## Crystals that contain carbon with a desired minimum direct gap

HSE06 calculations in VASP 6.6.1, one candidate at a time, are used to find which of 13 crystals that contain carbon reaches a minimum direct gap of 7.815 eV within 0.200 eV. The underlying crystal structures were obtained by relaxation with rev-vdW-DF2. For guidance, the mean atomic mass of each candidate is listed:

```
candidate,mean atomic mass (u)
GeSiC2 (P-6m2),31.2
SiC (P-6m2),20.0
PbAs2Se5C (P3m1),84.9
SiC (P6_3mc),20.0
Al2TlPC (P4mm),60.3
SiC (zinc blende),20.0
SiC (wurtzite),20.0
GeC (P6_3/mmc),42.3
FeTe2C2N2 (C2/m),51.9
CO (P2_13),14.0
SrSnCO (P3m1),58.6
SiC (P6_3/mmc),20.0
AlBCO (P3m1),16.5
```

The choice is guided by earlier results for crystals that contain carbon: those with a higher mean atomic mass mostly have a smaller minimum direct gap.

First, SiC (P-6m2) is calculated: 2.637 eV. To raise the result, the next candidate has a lower mean atomic mass: CO at 14.0 u, yielding 7.891 eV. This crystal is the one sought, and the search ends.